### Finding a crystal with a chosen formation energy among crystals of space group P4/mmm

This section searches 14 crystals of space group P4/mmm for a formation energy of -2.4320 eV/atom, with a tolerance of 0.1000 eV/atom. The formation energy is calculated for each candidate in turn, with r2SCAN in VASP 6.6.1. Already available for all candidates is the mean atomic mass, listed here:

| candidate | mean atomic mass (u) |
|---|---|
| SrCaZr2O6 | 40.6 |
| RbKH2 | 31.6 |
| HfMoN2 | 75.6 |
| HgSnTeS | 119.7 |
| Cd3SnTe4 | 120.8 |
| TaClO2 | 62.1 |
| Ca2MgPN | 29.9 |
| BaHfGa2O6 | 55.1 |
| InAg2Au | 131.9 |
| Ba3TiSn2O9 | 56.1 |
| BaSn2PbO6 | 67.8 |
| NiPt2Sn | 141.9 |
| TaMoC2 | 75.2 |
| Sr3Hf2TiO9 | 54.1 |

The choice is guided by a trend seen in earlier results for crystals of space group P4/mmm: those with a higher mean atomic mass mostly show a higher formation energy.

The calculation for Ba3TiSn2O9, the first candidate, gives -2.8134 eV/atom. The value falls short of the target. Next is BaSn2PbO6, which has a higher mean atomic mass (67.8 u), and it gives -2.0400 eV/atom. Joining the last two results with a straight line points to a mean atomic mass of roughly 61.9 u. Of those left, TaClO2, at 62.1 u, is nearest. It gives -2.4707 eV/atom. This is the crystal the search was looking for, found after three runs.